# Search over biaxial strain in the (100) plane for a chosen minimum direct gap of Na2BrF (Pmmn)

Question: at which biaxial strain in the (100) plane does the minimum direct gap of Na2BrF (Pmmn) reach 3.52 eV, within 0.01 eV? I answer it with PBE calculations in VASP 6.6.1. The settings available to me are -2.4, -1.6, -0.8 and 0 %, and no others.

Starting point: 0 %, giving 3.25 eV.

With the first run at an end of the range and its value too low, only settings on one side remain. I tried -0.8 % and got 3.34 eV.

A straight line through the last two runs reaches the target at about -2.40 %. The nearest available setting is -2.4 %, which gives 3.51 eV.

That is inside the tolerance, and I need no further runs.

All runs described above are listed below in the order I made them.

```
strain (%)  minimum direct gap (eV)
0                              3.25
-0.8                           3.34
-2.4                           3.51
```